Using pressure to adjust the minimum optical phonon frequency of LiAl2Ni (Heusler)

Our task is to find the pressure that brings the minimum optical phonon frequency of LiAl2Ni (Heusler) to 218.7 cm⁻¹, within 2.0 cm⁻¹. Each trial is a calculation with PBE, run in Quantum ESPRESSO. Only a fixed set of settings can be run: 0, 2, 4 and 8 GPa.

A first calculation at 2 GPa gives 221.9 cm⁻¹.
The result is too high, but one point alone does not show the direction. A second run at 4 GPa gives 230.9 cm⁻¹.
We moved in the wrong direction. So the next run goes to the other side, to 0 GPa, which gives 212.8 cm⁻¹.
The search ends without a match. The results for 0 GPa and 2 GPa bracket 218.7 cm⁻¹, yet neither falls within the tolerance. We keep 2 GPa as the closest, at 221.9 cm⁻¹. A linear estimate places the target near 1.3 GPa.

The following table sums up the runs. They are listed in the same order as they were performed.

```
pressure (GPa)	min. optical phonon at Γ (cm⁻¹)
2	221.9
4	230.9
0	212.8
```